We want to find the biaxial strain in the (001) plane at which AlGa2N3 (Cm) has a band gap of 2.446 eV, give or take 0.009 eV. The runs use PBE in VASP 6.6.1. The set of settings that can be run is fixed to -0.75, 0, +0.75 and +1.5 %.

We start at 0 % and get 2.422 eV.

We are below the target, but one run does not give us a slope. At −0.75 %, the next run gives 2.465 eV. This search finishes without a setting inside the tolerance. The target of 2.446 eV sits between the results of the neighbouring settings −0.75 % and 0 %. The better of the two is −0.75 %, giving 2.465 eV, and a straight line between them meets the target at roughly −0.42 %.